# Finding the biaxial strain in the (100) plane that gives B2AsN (P-4m2) a set density

At which biaxial strain in the (100) plane does B2AsN (P-4m2) reach a density of 4.89 g/cm³, within 0.01 g/cm³? r2SCAN calculations in GPAW 26.7.0 answer this. Runs are possible only at -1, 0, +1 and +2 %.

The run at 0 % comes out at 4.80 g/cm³. The current value is too low. As stretching a crystal usually lowers its density, -1 % is the setting to try next. It gives 4.88 g/cm³. -1 % meets the target with 4.88 g/cm³. Total: two runs.